For HfZn2 (cubic Laves), the distance to the site's neighbours depends on the share of Hf replaced by Ta. We look for the setting that gives 3.0137 Å, within 0.0005 Å, using r2SCAN in VASP. Only a fixed set of settings can be run: 0, 6.25, 12.5 and 25 %.

At 12.5 %, the starting point, the value comes out as 3.0128 Å. We are below the target so far. To learn which way to go, we calculate at 6.25 % as well, which gives 3.0140 Å.

This is within the tolerance of the target, so the search ends after two runs. For exactly 3.0137 Å, interpolation between the runs suggests a setting of about 7.81 %.